The aim here is to find the share of Br replaced by I at which CsAuBr3 (I4/mmm) attains a volume per atom of 36.429 Å³, to within 0.300 Å³. The answer comes from calculations with PET-MAD-S 1.6, run in UPET. Calculations are available only at the following settings: 0, 25, 58.3, 83.3 and 100 %.

The search begins at 0 %, where the result is 34.833 Å³. Since the first run already used an extreme setting and its result came out too low, there was no choice about the direction of the next step. That step was 58.3 %, with a result of 38.815 Å³. A straight line through the previous two results meets the target at approximately 23 %. Running at the nearest available setting, 25 %, gives 36.566 Å³. This meets the target within the tolerance, and three runs were needed in all.

The table below lists every run described above, in the order in which the runs were carried out.

| share replaced (%) | volume per atom (Å³) |
|---|---|
| 0 | 34.833 |
| 58.3 | 38.815 |
| 25 | 36.566 |